Finding a crystal with a required elastic constant C12 among crystals of space group R3m

In this example we ask which of 10 crystals of space group R3m has an elastic constant C12 of 81.91 GPa, within 4.00 GPa. The elastic constant C12 is calculated for one candidate at a time, using PET-OMat-S in UPET 0.3.1. The table below lists the mean nearest-neighbour distance of each candidate, as known from earlier calculations.

<table>
<tr><th>candidate</th><th>mean nearest-neighbour distance (Å)</th></tr>
<tr><td>AlGa4Sb2As3</td><td>2.539</td></tr>
<tr><td>Ti4MoCN4</td><td>2.120</td></tr>
<tr><td>MgIrSb2</td><td>2.613</td></tr>
<tr><td>Y2Pd2BiSb</td><td>2.856</td></tr>
<tr><td>Al3Fe3S4O4</td><td>2.042</td></tr>
<tr><td>Al2NiCu4</td><td>2.527</td></tr>
<tr><td>Si3Ge4Sn3</td><td>2.534</td></tr>
<tr><td>CuBiTe2</td><td>2.735</td></tr>
<tr><td>AlCu5AgSn</td><td>2.514</td></tr>
<tr><td>VInC2</td><td>1.960</td></tr>
</table>

Within crystals of space group R3m, earlier results show that the elastic constant C12 is mostly lower when the mean nearest-neighbour distance is larger. This observation guides the choice that follows. To begin with, we calculate AlGa4Sb2As3 and find an elastic constant C12 of 30.91 GPa. The result falls short of the target. Following the rule of thumb, we move to a smaller mean nearest-neighbour distance and calculate Ti4MoCN4, whose mean nearest-neighbour distance is 2.120 Å. The result is 165.86 GPa. Since the value is too high, the next candidate should have a larger mean nearest-neighbour distance. We take Si3Ge4Sn3 (2.534 Å) and find 30.11 GPa. Because this is too low, the next run is for AlCu5AgSn, a crystal with a smaller mean nearest-neighbour distance (2.514 Å). It yields 82.51 GPa. This crystal therefore meets the target of 81.91 GPa, and the search is complete. It took four runs.